**Worked example: choosing among crystals of space group Pnma that contain phosphorus by density**

Consider 10 crystals of space group Pnma that contain phosphorus. Using PBEsol in VASP, we calculate the density candidate by candidate until one reaches 8.4 g/cm³ within 0.2 g/cm³.

The mean atomic mass is already known for every candidate and is listed in the table below.

| candidate | mean atomic mass (u) |
|---|---|
| NbP | 61.9 |
| LiMgPO4 | 18.0 |
| MgNi2P | 43.2 |
| CoP | 45.0 |
| Ta2P3 | 91.0 |
| Li3PO4 | 14.5 |
| LiHgPO4 | 43.2 |
| MgCuP | 39.6 |
| WPO5 | 42.1 |
| InPO4 | 35.0 |

Among crystals of space group Pnma that contain phosphorus, earlier results show that a higher mean atomic mass mostly goes with a higher density. This trend helps us decide which candidate to try next. First we calculate MgCuP and obtain a density of 4.5 g/cm³. Since the result is too low, we choose NbP, whose mean atomic mass of 61.9 u is higher. The calculation gives 6.5 g/cm³. A linear estimate from the last two points places the target at a mean atomic mass of roughly 83.1 u. We therefore take Ta2P3 (91.0 u), the nearest of those left, and obtain 9.7 g/cm³. Having completed three runs, we can state the outcome of the exercise. The rule of the search, read against the results obtained, requires a mean atomic mass between 61.9 u and 91.0 u if the crystal is to reach 8.4 g/cm³. Since none of the remaining candidates has a mean atomic mass in that range, the search stops here without a match, the nearest result being 9.7 g/cm³ for Ta2P3.